Which of 13 crystals of space group Imm2 has a minimum optical phonon frequency of 42.9 cm⁻¹, within 1.0 cm⁻¹? We calculated the minimum optical phonon frequency for one candidate at a time with Stillinger-Weber in LAMMPS 22 Jul 2025.

For each candidate, the bulk modulus from earlier calculations is as follows:

\begin{tabular}{lr}
\hline
candidate & bulk modulus (GPa) \\
\hline
ZnCd4Te3Se2 & 48.26 \\
CdHg2Se3 & 52.24 \\
ZnCd2Hg2Te5 & 44.43 \\
Zn4CdTeSe4 & 65.27 \\
Zn3CdHgSe5 & 59.92 \\
ZnHg2SeS2 & 69.55 \\
Cd2HgSe2S & 56.60 \\
ZnCd4Se3S2 & 60.53 \\
ZnHg2Te2Se & 48.83 \\
Hg3SeS2 & 62.30 \\
Cd5TeSe4 & 50.78 \\
Cd4HgSe5 & 53.15 \\
Hg5TeSeS3 & 57.43 \\
\hline
\end{tabular}

Going by earlier results for crystals of space group Imm2, candidates with a higher bulk modulus should mostly have a higher minimum optical phonon frequency, so the choice is made on that basis. Starting with Hg5TeSeS3, we obtain 35.9 cm⁻¹. That is too low, so next is a crystal with a higher bulk modulus: Hg3SeS2, at 62.30 GPa. It gives 59.6 cm⁻¹. The last two results, taken on a straight line, point to a bulk modulus near 58.87 GPa. Next is Zn3CdHgSe5, closest at 59.92 GPa. It gives 42.3 cm⁻¹. This crystal matches the target of 42.9 cm⁻¹, and the search stops.